# InAgSi2O6 (I-42m): finding the pressure that gives the wanted density

Goal: a density of 6.69 g/cm³ for InAgSi2O6 (I-42m), within 0.02 g/cm³, by adjusting the pressure. Calculations: PBE, VASP 6.6.1. I have 0, 4, 8 and 12 GPa to choose from when setting up runs, and nothing in between.

I began with 0 GPa and got 6.57 g/cm³. The result so far is too low. Since pressure raises the density, I moved to 8 GPa, which gives 6.80 g/cm³.

A straight line through the last two runs reaches the target at about 4.2 GPa. The nearest setting available is 4 GPa, which gives 6.69 g/cm³. This meets the target of 6.69 g/cm³ within the tolerance, and I stopped after three runs.

All runs mentioned so far, in the order I made them:

```
pressure (GPa)  density (g/cm³)
0                          6.57
8                          6.80
4                          6.69
```